## Searching crystals of space group C2 for a target band gap

Among 12 crystals of space group C2, we look for a band gap of 3.52 eV, give or take 0.20 eV. The candidates are calculated one after another using PBEsol in CP2K.

Earlier calculations give the mean nearest-neighbour distance of each candidate, listed below.

```
candidate	mean nearest-neighbour distance (Å)
Cu4PdSn	2.62
Na2TaNbO6	2.04
Ti2Si3Ge	2.56
Cd2SiGeAs2P2	2.39
HfSnSe2S2	2.45
B3BiO6	1.46
GeC3O8	1.42
TiGe2O6	1.77
Si3GeO8	1.64
Ge3Sn3N8	1.92
AlGaCu2Te2Se2	2.47
TiSi2O6	1.65
```

Earlier results give us a hint for crystals of space group C2. Those whose mean nearest-neighbour distance is larger mostly have a band gap that is smaller, so we pick candidates with that in mind. We start with GeC3O8, whose band gap comes out as 3.77 eV. Since the result is above the target, we pick a crystal with a larger mean nearest-neighbour distance, namely B3BiO6 (1.46 Å). It gives 3.57 eV. That lies close enough to 3.52 eV, so this is the crystal the search was meant to find.